Search among 9 films with (0001) faces for an ionisation energy of 7.0 eV within 0.1 eV, calculating one candidate at a time with PBE0@PBE in GPAW 26.7.0. Relaxation of the structures was done earlier, with PBEsol. From earlier calculations, the candidates have the following band gaps.

| candidate | crystal structure | film | band gap (eV) |
|---|---|---|---|
| CO2(0001) | P3_121 | 7.7 Å | 8.4 |
| GeO2(0001) | P3_121 | 7.6 Å | 5.3 |
| Si3N4(0001) | P6_3/m | 7.3 Å | 4.1 |
| Al2O3(0001) | R-3c | 4.3 Å | 5.8 |
| Al2S3(0001) | R-3c | 5.4 Å | 3.7 |
| Rh2O3(0001) | R-3c | 9.2 Å | 2.4 |
| MgGeO3(0001) | R-3 | 9.2 Å | 6.3 |
| SiO2(0001) | P3_121 | 5.5 Å | 6.2 |
| CaMg2Bi2(0001) | P-3m1 | 15.2 Å | 1.8 |

In earlier results for films with (0001) faces, the ionisation energy is mostly higher when the band gap is larger. This is used to pick candidates.

The first candidate, Rh2O3(0001), gives 6.4 eV.

The value lies below the target, and a candidate with a larger band gap is taken: Al2S3(0001) (3.7 eV), which gives 7.0 eV.

That meets the target. The search ends with this crystal after two runs.